**Biaxial strain in the (001) plane as a route to a target density in SrSi2 (I4_1/amd)**

For SrSi2 (I4_1/amd), we seek the biaxial strain in the (001) plane at which the density comes to 3.523 g/cm³ within 0.007 g/cm³, using PET-OMAD-S calculations in UPET 0.3.1. Calculations are available only at -0.75, 0, +0.75 and +1.5 %, so the answer must be chosen from these settings.

A first calculation at 0 % yields 3.614 g/cm³.

It is known that stretching a crystal usually lowers its density. The present value is too high, so the search moves to +0.75 % and obtains 3.570 g/cm³.

A straight line through the two latest results gives about +1.55 % for the target. The nearest available setting, +1.5 %, yields 3.527 g/cm³.

This meets the target of 3.523 g/cm³ within the tolerance, and no further runs are needed.